Target: a maximum atomic spin moment of 2.70 μB, with a tolerance of 0.20 μB. Candidates: 13 crystals that contain tin. Each is calculated in turn with PBE+U in VASP 6.6.1.

The table below lists the volume per atom for each candidate, taken from earlier calculations.

| candidate | structure | volume per atom (Å³) |
|---|---|---|
| TiFe4SnO8 | I-4m2 | 11.93 |
| Eu5Sn2P6 | Pbam | 26.50 |
| La3Cr5SnO14 | P321 | 13.75 |
| CoAgSnO4 | Imma | 12.23 |
| Co2SnO5 | C2/c | 11.24 |
| LiNi2SnF9 | Cccm | 11.66 |
| CsMnSnF7 | Cmcm | 16.24 |
| Eu2Rh3Sn5 | Cmc2_1 | 22.54 |
| Co6SnO8 | I4/mmm | 13.80 |
| NaNiSn3O8 | Cm | 13.50 |
| Na2Cr3SnO8 | P6_3mc | 11.71 |
| Mn2SnO5 | Cmcm | 12.91 |
| Cr3SnPbO9 | Cc | 14.90 |

Earlier results for crystals that contain tin point to a trend. A larger volume per atom mostly comes with a larger maximum atomic spin moment, so we pick candidates accordingly.

The first candidate is CoAgSnO4, with a maximum atomic spin moment of 0.00 μB. Because the result is too low, CsMnSnF7 is calculated next. Its volume per atom of 16.24 Å³ is larger, and it yields 4.69 μB. A linear estimate based on the last two results gives a volume per atom of about 14.54 Å³. The closest remaining candidate, Cr3SnPbO9 with 14.90 Å³, gives 2.93 μB. From the last two results, a linear estimate places the target at a volume per atom of about 14.72 Å³. Among the candidates left, Co6SnO8 with 13.80 Å³ is nearest. It gives 2.64 μB. Co6SnO8 meets the target with 2.64 μB, after four runs.